Using PET-OMAD-S in UPET 0.3.1, we search 11 crystals of space group R3m for one with a c-axis lattice thermal conductivity at 300 K of 21 W/(m K), allowing a deviation of 1 W/(m K). Candidates are calculated one at a time. The table below collects the Debye temperature of the candidates, taken from earlier calculations.

```
candidate,elastic Debye temperature (K)
Si3Ge11,351.26
GeTe,230.83
AlGa3InN5,559.35
GaAlP2,423.25
Ga2In5N7,400.05
AlGa3InSb5,229.57
Ga2In5As7,243.62
AlIn4P5,312.89
Mg2ZnCd2Te5,169.69
Ge11Sn3,262.98
AlTlAsP,259.17
```

In earlier results for crystals of space group R3m, the Debye temperature and the c-axis lattice thermal conductivity at 300 K mostly rise together, so a higher Debye temperature points to a higher c-axis lattice thermal conductivity at 300 K. This guides the choice.

First, we calculate Ge11Sn3. The result is 8 W/(m K).

The value falls short of the target, so we go to a higher Debye temperature. For Ga2In5N7 (Debye temperature 400.05 K), the result is 34 W/(m K).

The linear estimate from the last two results is a Debye temperature of about 331.51 K. The closest remaining candidate is AlIn4P5, with 312.89 K, and it yields 21 W/(m K).

The search ends here, as this crystal matches what we were looking for.